### Biaxial strain in its plane required for a target minimum direct gap in ZrPbBr6 (single layer)

For ZrPbBr6 (single layer), the biaxial strain in its plane that gives a minimum direct gap of 2.59 eV within 0.01 eV is determined with LDA, using GPAW 26.7.0 with local orbitals. The geometries used here were obtained from an earlier relaxation with r2SCAN. No settings other than -3, -1.5, 0, +1.5 and +3 % can be used for runs.

A first run is made at 0 % and gives 2.62 eV.

The value lies above the target. To establish the direction, a further run is made at -1.5 %, which gives 2.59 eV. This lies within the tolerance of the target, and the search is stopped here.